**Search over biaxial strain in its plane for a wanted minimum direct gap of Mo2SeS3 (single layer)**

The question addressed is which biaxial strain in its plane gives Mo2SeS3 (single layer) a minimum direct gap of 1.48 eV to within 0.01 eV. The answer comes from a series of PBEsol+SOC calculations in FLEUR. The structures used here were relaxed beforehand with PBE, a separate method from the one used for the properties. The available settings are 0, +0.5, +1 and +2 %, and runs at any other setting are not possible.

The initial run is made at 0 % and returns 1.52 eV.

With the starting setting at the edge of what is available and its result above the target, the search can only proceed in one direction. It moves to +1 %, where the calculation returns 1.42 eV.

Following a straight line through the previous two runs, the target should lie near +0.40 %. The nearest setting that can be used is +0.5 %, and it yields 1.48 eV.

With this, the target of 1.48 eV is met within the tolerance, and no further runs are needed.